This search concerned the share of Al replaced by Ga needed for AlN (wurtzite) to reach a lattice parameter a of 3.149 Å, within 0.004 Å. The lattice parameter a was calculated with PET-OMat-S, using UPET 0.3.1. Runs were possible at 0, 25, 50, 87.5 and 100 % and at no intermediate or further settings.

The search began at 50 %, which gave 3.171 Å. Too high a value had been obtained, and with only one run the direction was unclear. At 100 %, the second run gave 3.219 Å. A straight line through the last two runs reached the target at about 27 %. The nearest available setting was 25 %, which gave 3.150 Å. That value was close enough to 3.149 Å, and no further runs were made. In total the search took three runs.

For reference, the runs were gathered in the following table in chronological order.

```
share replaced (%)  a (Å)
50                  3.171
100                 3.219
25                  3.150
```